The task is to find, among 12 sheets that contain selenium, one with an electron affinity within 0.06 eV of 4.44 eV. Each candidate requires a separate HSE06@PBE calculation in GPAW. All calculations use structures previously relaxed with rev-vdW-DF2. Values of band gap for the candidates, from earlier calculations:

| candidate | form | band gap (eV) |
|---|---|---|
| Ge2Sb2Se5 | 2 layers | 0.45 |
| SnAsSe3 | single layer | 1.00 |
| WMoTe3Se | 2 layers | 1.38 |
| Ge4TeSe3 | single layer | 1.32 |
| PtSnSe2S2 | 2 layers | 1.32 |
| PtSn3Se8 | single layer | 1.45 |
| PbSeO3 | single layer | 4.87 |
| WMoSe4 | single layer | 2.01 |
| PtSnSe4 | single layer | 1.80 |
| PtSnP2Se6 | single layer | 1.58 |
| Sb4Te3Se3 | 2 layers | 0.55 |
| Ge4Se3S | single layer | 1.67 |

In earlier results for sheets that contain selenium, the electron affinity mostly falls as the band gap rises: a larger band gap goes with a smaller electron affinity. The candidates are chosen accordingly.

The first candidate is PtSnSe4, with an electron affinity of 4.22 eV. Since the value lies below the target, PtSnP2Se6 is chosen for its smaller band gap of 1.58 eV. It yields 4.29 eV. The result falls short of the target. The next candidate has a smaller band gap: WMoTe3Se (1.38 eV), giving 3.30 eV. For WMoTe3Se the value departs from the target against the expected trend. Factors other than the band gap evidently contribute, and the search proceeds. Since the value lies below the target, Ge2Sb2Se5 is chosen for its smaller band gap of 0.45 eV. It yields 4.62 eV. A linear estimate gives about 0.58 eV for the band gap required. Among the candidates not yet calculated, Sb4Te3Se3 is closest at 0.55 eV. Its result is 4.46 eV. With this result the crystal matches the target of 4.44 eV within the tolerance, and the search stops.